Crystals of space group Cmmm: looking for a given volume per atom

We are looking for a crystal among 13 crystals of space group Cmmm whose volume per atom is 18.1 Å³, give or take 0.8 Å³. Each candidate is calculated separately with PBEsol in VASP.

Before starting, here is the mean atomic mass of every candidate, taken as known.

```
candidate   mean atomic mass (u)
BaBe2Te3                    89.7
Ge                          72.6
AlNi                        42.8
Sr2PbSe3                   103.2
VW                         117.4
K4TaNb3O12                  40.4
BeCd2O3                     47.0
ZnO                         40.7
Be3WN4                      33.4
VCr                         51.5
LiTi2P3                     32.6
Ga2InN3                     49.4
TiSi3O8                     21.7
```

Within crystals of space group Cmmm, earlier results link the two properties. Crystals with a higher mean atomic mass mostly have a larger volume per atom, and we pick the next candidate with this in mind. We start with Sr2PbSe3, which gives 33.0 Å³. To bring the result down, we choose AlNi, whose mean atomic mass of 42.8 u is lower. Its result is 11.7 Å³. A linear estimate from the last two results points to a mean atomic mass of roughly 60.9 u. The closest candidate left is VCr, at 51.5 u, which gives 11.9 Å³. The value is below the target, so we go to a higher mean atomic mass. Ge, with 72.6 u, gives 18.6 Å³. This is the one we were looking for, found after four runs.